My aim was to find the share of Si replaced by Ge for which the lattice parameter a of Si2N2O (Cmc2_1) comes to 9.07 Å with an accuracy of 0.02 Å. I did this with MACE-MPA-0 in MACE. The settings available to me were 0, 25, 50, 75 and 100 %, and no others.

For a starting point I chose 100 %. This gave 9.42 Å. Since I had started at one end of the range and the result was too high, I could only move in one direction. I chose 50 % next, and it gave 9.23 Å.

A linear estimate from the last two runs put the target at about 8 %. I could not use that value exactly, so I ran 0 % instead and obtained 8.97 Å. A straight line through the last two runs reaches the target at about 19 %. The nearest setting I could use was 25 %, and it gave 9.08 Å. The result is within the tolerance, which ended the search after four runs.